Which of 14 crystals that contain copper has a mean nearest-neighbour distance of 2.4499 Å, within 0.0200 Å? The mean nearest-neighbour distance is calculated with PBEsol in VASP, one candidate at a time. The candidates and their known mean atomic masses are:

```
candidate,structure,mean atomic mass (u)
In2Cu,Immm,97.7
Al10Cu3PtRh,Pm,50.6
MgCu2SiSe4,Pmn2_1,61.9
NiCu2Ag3Pb2,Amm2,115.5
Cu5Ag,P4/mmm,70.9
Sr2Cu2SeSF2,P4mm,56.4
AlCuAg2,P2/m,76.6
In2Cu3Bi,Amm2,104.9
CaCuSeO,Pmmm,49.6
Cu7W,Fm-3m,78.6
CsCuI3,P6_3/mmc,115.4
InCuC2O6,R-3,29.8
Cu6TeSeS4,P3m1,59.7
CuCl,P4/nmm,49.5
```

Earlier data on crystals that contain copper show that the mean nearest-neighbour distance is mostly larger where the mean atomic mass is higher. This holds for crystals that contain copper and directs the search.

CaCuSeO comes first and gives a mean nearest-neighbour distance of 2.2715 Å. Since the value is below the target, MgCu2SiSe4 is chosen for its higher mean atomic mass of 61.9 u. Its result is 2.3548 Å. The last two results, joined by a straight line, point to a mean atomic mass of about 75.9 u. AlCuAg2, at 76.6 u, is the closest left and gives 2.6134 Å. A straight line through the last two results puts the target at a mean atomic mass of about 67.3 u. Cu5Ag comes nearest among those left, at 70.9 u, and gives 2.5200 Å. The results so far and the rule guiding the search place the wanted crystal at a mean atomic mass between 61.9 u and 70.9 u. No untried candidate falls in this range. The closest result was that of Cu5Ag, at 2.5200 Å.